The aim was to find the biaxial strain in the (001) plane for which the maximum zone-centre phonon frequency without LO shift of AlPO4 (I-4) equals 1121.7 cm⁻¹ within 0.8 cm⁻¹. All runs used r2SCAN in VASP 6.6.1. Calculations are available only at the following settings: -2.25, -1.5, -0.75 and 0 %.

The first run, at 0 %, gives 1123.8 cm⁻¹. The first run used the extreme setting and returned a value that was too high. This left settings on a single side of it, of which −1.5 % was tried next. The result was 1115.8 cm⁻¹. Since the target falls between the values obtained at −1.5 % and 0 %, we chose −0.75 %, which lies between them. This yields 1119.8 cm⁻¹. Neither −0.75 % nor 0 %, although adjacent and bracketing the target of 1121.7 cm⁻¹, yields a result within the tolerance. The closest is obtained with −0.75 %, at 1119.8 cm⁻¹. A linear estimate between the two results gives about −0.39 % for the point at which the target would be met.